**Which of the crystals that contain tellurium has the wanted density**

Among 10 crystals that contain tellurium, one with a density of 5.6 g/cm³, within 0.1 g/cm³, is wanted. Calculations with r2SCAN in GPAW treat one candidate at a time. The candidates and their known mean atomic masses appear in the table.

```
candidate	structure	mean atomic mass (u)
Zn6Te5Se	P31m	92
CdTe	rock salt	120
Cd4TeSe3	Cm	102
Pb4TeSeS2	P3m1	137
Hg2TeS	I-42d	140
AgSbTe2	P4/mmm	121
Hf2Sn2TeS7	Cm	79
Cu3Te2	P4mm	89
Ga2TeS2	I4_1md	66
Zn2Cd2Te2SeS	Pmm2	90
```

For crystals that contain tellurium, previous results link the two properties. A higher mean atomic mass usually comes with a higher density. This guides the choice. The search starts with Ga2TeS2. The result is 4.2 g/cm³. This is too low, so a crystal with a higher mean atomic mass comes next. It is Cd4TeSe3, with a mean atomic mass of 102 u, and it gives 5.6 g/cm³. This lies within the tolerance. This crystal is the one that was sought.